### Matching a target elastic constant C44 within a set of crystals of space group R3m

Our target is an elastic constant C44 of 26.9 GPa, within 2.0 GPa, among 15 crystals of space group R3m. Candidates are calculated one at a time with PBEsol in the unnamed code. The following table collects the volume per atom for each candidate, as obtained in earlier calculations.

| candidate | volume per atom (Å³) |
|---|---|
| Zn5Te4Se | 26.78 |
| Mg3CdSiSnO8 | 11.08 |
| Cd2SbCl | 32.29 |
| In2SbP | 29.83 |
| MgCd4Te5 | 34.00 |
| InBP2 | 17.86 |
| ScAlSb2O6 | 12.82 |
| Ga2In5P7 | 23.87 |
| ZnSiN2 | 10.43 |
| Ga4In3P7 | 22.34 |
| Tl3SbSe3 | 29.02 |
| In7Sb6As | 33.69 |
| Sc3ZnGaCdO8 | 11.95 |
| MgGaInS4 | 21.39 |
| K2BrClO6 | 16.77 |

We are guided by earlier results for crystals of space group R3m, in which a larger volume per atom mostly came with a lower elastic constant C44.

First in line is Ga4In3P7. Its elastic constant C44 is 36.6 GPa. The result exceeds the target, which points to a larger volume per atom. We therefore take Ga2In5P7 (23.87 Å³) and obtain 31.3 GPa. Drawing a straight line through the last two points, we expect the target at a volume per atom of roughly 25.14 Å³. Zn5Te4Se, at 26.78 Å³, is the nearest of those remaining and gives 21.6 GPa. In short, the search comes up empty. Judging by the results so far and the rule we followed, the wanted crystal should have a volume per atom between 23.87 Å³ and 26.78 Å³, but the candidates not yet computed all lie outside this range. The closest value we obtained was 31.3 GPa, for Ga2In5P7.